Using PBEsol in VASP, we look for the pressure at which CrN (I4/mmm) has a mean nearest-neighbour distance of 2.0062 Å, give or take 0.0010 Å. We can only run the calculation at 0, 2.5, 5 and 10 GPa.

Our first run is at 0 GPa and gives 2.0297 Å. So far the result is too high. We know that pressure usually brings the atoms closer together, and that points the search toward 5 GPa. The run with 5 GPa gave 2.0176 Å.

A straight line through the last two runs reaches the target at about 9.7 GPa. The nearest available setting is 10 GPa, which gives 2.0068 Å. This is close enough to the target of 2.0062 Å, and the search ends after three runs.